This search looks for the strain along [11-20] under uniaxial stress that gives Co4Si3Ge (R3) a volume per atom of 11.627 Å³, within 0.006 Å³. All runs use GFN1-xTB in tblite 0.8.0. The available settings are -1, 0, +1 and +2 %, and no others can be run.

Starting at 0 %, we get 11.588 Å³. Given that stretching a crystal usually gives it more volume, and with the last value too low, the search moves on to +1 %. That run gives 11.629 Å³. This is close enough to the target of 11.627 Å³, which ends the search after two runs.